### The biaxial strain in the (0001) plane at which Mo4Se7S (P3m1) reaches the wanted effective electron mass

The effective electron mass of Mo4Se7S (P3m1) should come to 0.541 mₑ, within 0.008 mₑ. I searched for the biaxial strain in the (0001) plane that does this, using optB88-vdW in CP2K. I didn't relax the structures with the method used here. They had been relaxed with PBE+D3(BJ) beforehand. Keep in mind that the settings are limited to -1.6, -0.8, 0 and +1.6 %.

The first run, at +1.6 %, gave 0.696 mₑ. The first run used a setting at one end of the range, and its value was too high. So only settings on one side are left. Next I tried −0.8 %. It gives 0.573 mₑ. From the last two runs, a linear estimate gives roughly −1.42 %. So I ran −1.6 %, the nearest setting. That gave 0.538 mₑ. This lies within the tolerance of the target. The search took three runs.